We look for the pressure that brings the density of NaCoO2 (R-3m) to 5.31 g/cm³ within 0.02 g/cm³, calculating with PET-OMAD-S in UPET 0.3.1. We can perform runs at 0, 2.5, 5, 7.5 and 10 GPa, but at no other settings.

We begin at 2.5 GPa, which yields 5.17 g/cm³. The value so far is too low. Since pressure raises the density, the next run moves to 7.5 GPa, which gives 5.34 g/cm³. The target is enclosed by the runs at 2.5 GPa and 7.5 GPa. A run at 5 GPa, inside that range, gives 5.26 g/cm³. The target of 5.31 g/cm³ lies between the results for 5 GPa and 7.5 GPa, which are neighbouring settings, but neither result is within the tolerance. The closest is 7.5 GPa, with 5.34 g/cm³. A straight line between the two results reaches the target at about 6.6 GPa.